This search fixes the pressure for which Mg4SiSnO8 (P2/m) reaches a lattice parameter b of 2.975 Å, give or take 0.003 Å. Calculations: PBE, VASP. We can run the calculations only at 0, 3, 6 and 12 GPa.

We start at 6 GPa and get 2.943 Å. We know that pressure usually shortens the lattice parameters. With the value too low, the next setting is 3 GPa, and it returns 2.958 Å. Drawing a straight line through the last two points puts the target near -0.4 GPa. At 0 GPa, the nearest option, we obtain 2.973 Å. This meets the target of 2.975 Å, so no further runs are needed.